## Finding the pressure that gives Ta3VO10 (Pm) a chosen lattice parameter b

The lattice parameter b of Ta3VO10 (Pm) is to be brought to 3.7299 Å, within 0.0050 Å, by varying the pressure. Each run is an r2SCAN calculation in VASP. Only the settings 0, 5, 10, 15 and 20 GPa are available for runs.

The first run, at 0 GPa, gives 3.7901 Å. 10 GPa is chosen next, because the value is too high and pressure usually shortens the lattice parameters. It gives 3.7323 Å. This matches the target of 3.7299 Å within the tolerance, so the search ends after two runs.